The lattice parameter a of BeO (P4_2/mnm) as a function of share of O replaced by S

The aim is to find the share of O replaced by S that brings the lattice parameter a of BeO (P4_2/mnm) to 4.6755 Å, within 0.0600 Å. Each run is a SevenNet-0 calculation in SevenNet. For reference, the available settings are 0, 25, 87.5 and 100 %, and no others.

The search starts at 25 %, with a result of 4.9572 Å. The value is above the target, and a single run cannot tell the direction, so we try 87.5 % next. The result is 5.7153 Å.

A linear estimate based on the two most recent runs points to about 2 %. Running at the nearest setting, 0 %, gives 4.6438 Å. The value is now close enough to 4.6755 Å, and the search ends after three runs.